# Finding the share of Ni replaced by Co at which Fe2Ni5 (Immm) reaches a set density of states near the Fermi level

For Fe2Ni5 (Immm), the density of states near the Fermi level depends on the share of Ni replaced by Co. Runs with PBE in the unnamed code find the share of Ni replaced by Co that gives 0.95 states/eV per atom, within 0.01 states/eV per atom. Runs are possible only at 0, 4, 10 and 20 %.

Start at 0 %. The run gives 1.06 states/eV per atom. The value from the first run is too high. That run used an extreme setting, so only one direction is left. We take 4 % next. The result is 1.04 states/eV per atom. A linear estimate from the last two runs gives about 22.0 %. The run is made at 20 %, the nearest setting. Result: 0.95 states/eV per atom. The result is close enough to the target. No further run is needed.